Selecting from crystals that contain hafnium a crystal with a wanted formation energy

Problem: 8 crystals that contain hafnium are candidates for a formation energy of -0.4368 eV/atom, within 0.1000 eV/atom. We calculate them one by one with r2SCAN in the unnamed code. Start from mean nearest-neighbour distance, known for each candidate from earlier calculations.

```
candidate            mean nearest-neighbour distance (Å)
Mg4HfTiO8 (C2/m)                                   1.987
Hf3Ni4Si (Pm)                                      2.482
Hf2Ti2NbC2N3 (Imm2)                                2.187
Hf3GeO8 (P4/mmm)                                   2.156
ZrHf3Pb8 (Cm)                                      3.084
HfCrCN (P3m1)                                      2.121
HfTi2NbN4 (P4/mmm)                                 2.148
HfTaN2 (P-6m2)                                     2.219
```

Guide: in earlier results for crystals that contain hafnium, the formation energy is mostly higher where the mean nearest-neighbour distance is larger.

Calculating Hf2Ti2NbC2N3 first yields a formation energy of -1.5034 eV/atom.

To bring the value up, we choose a larger mean nearest-neighbour distance. Hf3Ni4Si has 2.482 Å and gives -0.4793 eV/atom.

This is the crystal sought, found after two runs.